We search 9 crystals that contain titanium for an elastic constant C12 of 154 GPa within 3 GPa, running PET-OMat-S in UPET on one candidate after another.

We already know the formation energy of each candidate from earlier calculations, listed here.

| candidate | formation energy (eV/atom) |
|---|---|
| ZrTiNbN3 (P3m1) | -1.493 |
| Ti2CoCu (P4/nmm) | -0.162 |
| TiSi3C4 (P3m1) | -0.168 |
| Ti3Ta3Al2 (R32) | -0.179 |
| Ti3V3Tl2C2 (P-4m2) | -0.254 |
| TiAlCo (P3m1) | -0.135 |
| TiZn (CsCl type) | -0.198 |
| TiAl2Ag (Heusler) | -0.087 |
| TiTa4NbC6 (P3m1) | -0.676 |

Within crystals that contain titanium, a higher formation energy mostly means a lower elastic constant C12, as earlier results show. This trend steers the selection. The search begins with TiSi3C4. Its elastic constant C12 comes out at 102 GPa. Below target. Next comes TiTa4NbC6, with a lower formation energy (-0.676 eV/atom), and the result is 172 GPa. Too high. The next choice is Ti3V3Tl2C2, with a higher formation energy of -0.254 eV/atom, and it returns 103 GPa. After three runs, the search stops with no hit. The rule that guides it points to a formation energy from -0.676 eV/atom to -0.254 eV/atom, and the remaining candidates all lie outside that window. TiTa4NbC6 comes closest, with 172 GPa.